Out of 11 crystals that contain carbon, I looked for one with a formation energy of 0.469 eV/atom, within 0.050 eV/atom. Each candidate was calculated in turn using HSE06 in VASP. The following table shows the volume per atom of each candidate, which was obtained in earlier calculations.

| candidate | volume per atom (Å³) |
|---|---|
| Al4CSN2 (I-42m) | 12.55 |
| Zn2P3C2N (Cc) | 21.12 |
| Ga4SeC2S (I-4) | 16.41 |
| Ca3Mg5C16 (Fmmm) | 14.54 |
| Na4P3C4N (Pmm2) | 20.92 |
| CdCN2 (R-3m) | 13.42 |
| SrCN2 (R-3m) | 17.30 |
| Al2InSi3C3N3 (P31m) | 10.99 |
| Na4P3C4N (Amm2) | 22.20 |
| Si3GeC2 (Cmc2_1) | 13.10 |
| ZnCN2 (R-3m) | 10.81 |

The choice of candidates was guided by earlier results for crystals that contain carbon, in which a larger volume per atom is mostly accompanied by a higher formation energy.

First, Ca3Mg5C16 was calculated, and the result is 0.246 eV/atom. The result falls short of the target, so Ga4SeC2S was chosen for its larger volume per atom (16.41 Å³). It gives -0.198 eV/atom. This is further from the target than before, despite the volume per atom of Ga4SeC2S, so the volume per atom alone cannot guide the search. I carried on nonetheless. Since the result is too low, I moved to Na4P3C4N (Amm2), whose volume per atom is larger at 22.20 Å³, and this gives 0.436 eV/atom. This lies close enough to the target of 0.469 eV/atom, so the search ended with this crystal after three runs.